**Selecting one of the crystals of space group Pmn2_1 by its longitudinal speed of sound**

Among 12 crystals of space group Pmn2_1, we look for one with a longitudinal speed of sound of 6.8 km/s within 0.1 km/s. The longitudinal speed of sound is calculated for one candidate at a time with PET-OMat-S in UPET. For all candidates, the mean atomic mass is known in advance, as listed below.

| candidate | mean atomic mass (u) |
|---|---|
| CoPtSi2 | 78 |
| NiMoSi2 | 53 |
| FeAuSi2 | 77 |
| Sr2Ca2GeSn | 74 |
| In6FeOs | 117 |
| W3MoN4 | 88 |
| NiIrSi2 | 77 |
| RuAsN | 63 |
| V3O2F4 | 29 |
| TaVCN | 64 |
| FeNiGe2 | 65 |
| InAgSe2 | 95 |

For crystals of space group Pmn2_1, earlier results link the mean atomic mass to the longitudinal speed of sound. Those with a higher mean atomic mass mostly have a lower longitudinal speed of sound. The search makes use of this trend.

1. For W3MoN4, the first candidate, the longitudinal speed of sound is 6.2 km/s.
2. The result is below the target. A lower mean atomic mass is chosen next: FeAuSi2, with 77 u, which gives 5.0 km/s.
3. The rule of thumb fails for FeAuSi2, whose result moved away from the target. The mean atomic mass does not account for everything. Since the value is too low, NiMoSi2 is taken next for its lower mean atomic mass of 53 u. The result is 6.5 km/s.
4. This result is too low, so the next candidate should have a lower mean atomic mass. It is V3O2F4, with a mean atomic mass of 29 u, and gives 6.8 km/s.

The crystal therefore meets the target. No further candidates were examined.